The biaxial strain in the (001) plane needed for a target in-plane stress in SiGeO4 (Cmmm)

For SiGeO4 (Cmmm) we search for the biaxial strain in the (001) plane that gives an in-plane stress of 4.44 GPa within 0.90 GPa. Each run is a rigid-ion Morse calculation in LAMMPS. Runs are possible only at -2, -1, +1 and +2 %.

A first calculation at −2 % yields −10.69 GPa.
The current result is too low. It helps to recall that more stretching needs more tensile stress. Following that, we moved to +1 %, with a result of 4.42 GPa.
That is within the tolerance, so the search ends here.